# Finding the biaxial strain in the (001) plane at which NaZnSb (P4/nmm) reaches a target basal-plane Drude plasma energy

At which biaxial strain in the (001) plane does the basal-plane Drude plasma energy of NaZnSb (P4/nmm) reach 2.25 eV, within 0.01 eV? We answer this with PBEsol calculations in the unnamed plane-wave code. The available settings are -2, -1, 0, +1 and +2 %. Runs at any other setting are not possible.

We start at 0 %. The result is 2.14 eV. The result is too low, and one run cannot tell us which way to move. At +1 % we get 2.23 eV. This is closer, but still short of the target. The next run is at +2 %, further on. The result is 2.25 eV. The value matches 2.25 eV within the tolerance, and no further run is needed.